**Biaxial strain in the (100) plane as a route to a target density in ZrPtS4 (P2/m)**

Calculations with PBE+D3(BJ)-ATM in the unnamed plane-wave code are used to find the biaxial strain in the (100) plane at which ZrPtS4 (P2/m) has a density of 5.688 g/cm³. A deviation of up to 0.010 g/cm³ is accepted. Runs can only be done at -1.6, -0.8, 0, +0.8 and +1.6 %.

The first setting is 0 %, and it gives 5.742 g/cm³. The current result is too high, and stretching a crystal usually lowers its density. The search therefore continues with +1.6 %, which gives 5.642 g/cm³. By a linear estimate from the last two runs, the target lies at about +0.86 %. The next run uses the nearest setting, +0.8 %, and gives 5.692 g/cm³. This result is close enough to the target, so no further run is needed.